**Locating the share of Mo replaced by W at which MoTe2 (single layer) attains a target mean nearest-neighbour distance**

Calculations with PBEsol, performed in CP2K 2026.2, are used to determine the share of Mo replaced by W at which the mean nearest-neighbour distance of MoTe2 (single layer) equals 2.7511 Å to within 0.0006 Å. Calculations are available only at the following settings: 0, 25, 50, 75 and 100 %.

A first calculation is made at 100 % and returns 2.7543 Å.

The initial calculation was made at an extreme setting and produced a value above the target. This leaves only settings on one side, and the search proceeds to 50 %, for which the result is 2.7487 Å.

A linear estimate from the last two runs places the target near 71 %. The closest setting available is 75 %, which yields 2.7510 Å.

The target is reached at 75 %, where the calculated value is 2.7510 Å.